Lattice parameter a of Hf3TiO8 (P2/m) as a function of pressure

At which pressure does the lattice parameter a of Hf3TiO8 (P2/m) reach 4.801 Å, to within 0.003 Å? Calculations with PBE in GPAW 26.7.0 answer this. No setting other than 0, 1.5, 3 and 6 GPa can be run.

At 0 GPa, the first calculation gives 4.816 Å.

3 GPa is tried next because the value so far is too high and pressure usually shortens the lattice parameters. The result is 4.789 Å.

A straight line through the two latest points meets the target at roughly 1.7 GPa. Next is 1.5 GPa, the nearest available, giving 4.802 Å.

This is close enough, and the search ends.